### Finding the biaxial strain in the (001) plane that gives AlIn5P6 (Pm) the wanted minimum direct gap

Our question is this: which biaxial strain in the (001) plane brings the minimum direct gap of AlIn5P6 (Pm) to 0.752 eV, to within 0.005 eV? To find out, we run calculations with PBE in VASP. One practical point before we go on: calculations can be done only at -0.5, 0, +0.5 and +1 %.

The calculation at 0 % comes first and gives 0.766 eV.

The result is too high, but a single run does not show which way to move. A second run at +0.5 % gives 0.741 eV.

Neither 0 % nor +0.5 % gets within the tolerance, even though the target of 0.752 eV lies between their results and no setting lies between them. We take +0.5 % as the closest, with 0.741 eV. For a rough idea, a straight line between the two results meets the target at about +0.28 %.